### Setting the biaxial strain in its plane to reach a wanted band gap for WMoO6 (single layer)

We want the biaxial strain in its plane that brings the band gap of WMoO6 (single layer) to 1.301 eV, with a tolerance of 0.020 eV. To find it, we run calculations with PBEsol in Quantum ESPRESSO 7.5 at several settings. Keep in mind that results can be obtained for -0.8, 0, +0.8 and +1.6 % only, so those are the settings we can check.

At 0 %, the first calculation gives 1.172 eV.

Since the result is too low and one point says nothing about the trend, we also try +0.8 %. This gives 1.301 eV.

The result falls within the tolerance, so the search is finished after two runs.